# Tuning the band gap of Ga2AsP (P-4m2) by varying the biaxial strain in the (001) plane

At what biaxial strain in the (001) plane does the band gap of Ga2AsP (P-4m2) reach 0.83 eV, to within 0.02 eV? We answer this with calculations using PBEsol in Quantum ESPRESSO. The set of available settings is limited to 0, +0.75, +1.5 and +2.25 %.

Starting at +0.75 %, we obtain 0.96 eV. Since the value is too high and one run cannot indicate the direction, we try +2.25 % next. This gives 0.73 eV.

A straight line through the last two runs reaches the target at about +1.60 %. The nearest available setting is +1.5 %, which gives 0.84 eV. The target of 0.83 eV is met within the tolerance, and the search ends here.